# Finding the strain along [010] under uniaxial stress at which Nb8C3N5 (Amm2) reaches a target density

Question: at which strain along [010] under uniaxial stress does the density of Nb8C3N5 (Amm2) reach 8.036 g/cm³, within 0.006 g/cm³? Calculations with PBEsol in Quantum ESPRESSO answer it. Runs are possible only at 0, +0.75, +1.5 and +2.25 %.

The first run, at +2.25 %, gives 8.000 g/cm³.
With the value too low, the search turns to +0.75 %, because stretching a crystal usually lowers its density. The run gives 8.081 g/cm³.
The last two runs, joined by a straight line, point to about +1.58 %. The next run, at +1.5 %, the nearest available setting, gives 8.040 g/cm³.
This lies within the tolerance, so the search ends after three runs.

Here are the runs, listed in the order in which they were carried out.

\begin{tabular}{lr}
\hline
strain (\%) & density (g/cm³) \\
\hline
2.25 & 8.000 \\
0.75 & 8.081 \\
1.5 & 8.040 \\
\hline
\end{tabular}